Calculations with PET-OMAD-S in UPET are used to determine the biaxial strain in the (001) plane at which Pt2Ru2Si3Ge (Pm) has a density of 10.73 g/cm³, to within 0.04 g/cm³. It should be kept in mind that the calculations were restricted to -3, -1.5, 0, +1.5 and +3 %.

We begin at 0 %, where the calculation yields 10.91 g/cm³. The current value is too high, and the physics offers a clear guide here: stretching a crystal usually lowers its density. Following this, the search turns to +1.5 %, where the value is 10.72 g/cm³. This meets the target: at +1.5 %, the value is 10.72 g/cm³, close enough to 10.73 g/cm³. The search took two runs. Interpolated between the runs, the setting for exactly 10.73 g/cm³ is about +1.42 %.